## Biaxial strain in the (11-20) plane as a means of setting the strain normal to the plane of InSn (NiAs type)

The aim is to find, by calculation with PBE+D3(BJ) in CP2K 2026.2, the biaxial strain in the (11-20) plane for which the strain normal to the plane of InSn (NiAs type) equals -1.414 % within 0.200 %. Calculations are available at -1, -0.5, +0.5 and +1 % and at no other settings.

At +0.5 %, the starting point, the result is -0.769 %. So far the result is too high. It is known that a crystal that is stretched in a plane usually gets thinner across it, and this points the search toward +1 %. The value there is -1.517 %. This lies within the tolerance of the target, and the search ends after two runs.